Calculations at the vdW-DF-cx level with SIESTA were used to find the biaxial strain in the (0001) plane for which the volume per atom of NiAgAsCl (R3m) equals 17.4 Å³ to within 0.1 Å³. No runs are possible at settings other than -1.5, -0.75, 0, +0.75 and +1.5 %.

A value of 17.7 Å³ resulted from the initial run at 0 %. The value obtained so far was too high. Since stretching a crystal usually gives it more volume, the search moved to -1.5 %, which gave 17.4 Å³. Agreement within the tolerance was thereby reached after two runs, and the search was ended.